Goal: a mean nearest-neighbour distance of 2.714 Å (tolerance 0.003 Å) for CrTe (NiAs type), by adjusting the biaxial strain in the (11-20) plane. Method: LDA in CP2K. I can only run calculations at the following settings: -2.4, -1.2, 0, +1.2 and +2.4 %.

Starting point: 0 %, result 2.760 Å. The last value was too high. Because stretching a crystal usually moves its atoms apart, I chose −2.4 % for the next run, and it gave 2.713 Å. With 2.713 Å at −2.4 %, the target of 2.714 Å is met after two runs. By interpolation between the runs, the value would equal 2.714 Å at about −2.35 %.